A survey of crystals of space group Imm2 for a chosen mean nearest-neighbour distance

We search among 10 crystals of space group Imm2 for one whose mean nearest-neighbour distance equals 2.4332 Å to within 0.0300 Å. Each candidate is calculated in turn, using PET-MAD-S 1.6+D3(BJ) in UPET. Below, the candidates are listed together with their mean atomic mass, which is already known.

| candidate | mean atomic mass (u) |
|---|---|
| Mo2TeS3 | 69.3 |
| Zn2CdO3 | 48.5 |
| Zn2CdS3 | 56.6 |
| In3Sb2As | 110.5 |
| Mg2Zn2CdTe5 | 93.0 |
| HfSi2GeO8 | 36.3 |
| Zn2CdSe3 | 80.0 |
| MgHg2Te2S | 118.8 |
| Y2Sc3Al2N7 | 33.2 |
| Al3SbP2 | 44.1 |

The choice of candidates is guided by what earlier results show for crystals of space group Imm2, namely that those with a higher mean atomic mass mostly have a larger mean nearest-neighbour distance. The first candidate is MgHg2Te2S, and its mean nearest-neighbour distance comes out as 2.6611 Å. Being above the target, the result points toward a lower mean atomic mass, so we calculate Mg2Zn2CdTe5 (93.0 u) and find 2.7109 Å. The calculation for Mg2Zn2CdTe5 goes against the rule of thumb, since the result moved away from the target. Other factors besides the mean atomic mass matter, but we continue the search. Since the value lies above the target, we turn to a crystal with a lower mean atomic mass, namely Zn2CdS3 with 56.6 u, and obtain 2.3538 Å. A linear estimate from the last two results places the target at a mean atomic mass of roughly 64.7 u. Among those left, Mo2TeS3, with 69.3 u, is nearest, and its result is 2.4521 Å. This crystal is therefore the one the search was looking for.